### Matching a target elastic constant C33 within crystals that contain silver

The question is which of 12 crystals that contain silver has an elastic constant C33 of 302.0 GPa, within 5.0 GPa. The elastic constant C33 is calculated with EAM in LAMMPS, one candidate at a time.

The following table gives, for each candidate, the volume per atom obtained in earlier calculations.

```json
[
  {"candidate": "Ag6Au (R-3)", "volume per atom (Å³)": 17.0},
  {"candidate": "NiAg2Au4Pt (P4/mmm)", "volume per atom (Å³)": 16.1},
  {"candidate": "CoCu5Ag2 (P3m1)", "volume per atom (Å³)": 13.4},
  {"candidate": "NiAg (WC type)", "volume per atom (Å³)": 14.5},
  {"candidate": "Co10NiAg (P3m1)", "volume per atom (Å³)": 11.7},
  {"candidate": "Co3CuAg2 (P3m1)", "volume per atom (Å³)": 13.5},
  {"candidate": "CoCu2Ag (R-3m)", "volume per atom (Å³)": 13.4},
  {"candidate": "Cu2AgAu (I4/mmm)", "volume per atom (Å³)": 14.6},
  {"candidate": "Ni3Ag2 (R-3m)", "volume per atom (Å³)": 13.8},
  {"candidate": "TiCuAg2 (P3m1)", "volume per atom (Å³)": 16.3},
  {"candidate": "Co3Ni2Ag (P-3m1)", "volume per atom (Å³)": 12.3},
  {"candidate": "Al2Cu3Ag3 (R-3m)", "volume per atom (Å³)": 15.4}
]
```

Among crystals that contain silver, a larger volume per atom has generally gone together with a lower elastic constant C33 in earlier results, which helps to decide which candidate to try.

First to be calculated is CoCu2Ag, which comes out at 226.1 GPa.

The value is too low, which points to a smaller volume per atom. The next choice, Co10NiAg at 11.7 Å³, yields 304.0 GPa.

This result lies within the tolerance, and the crystal is the one sought.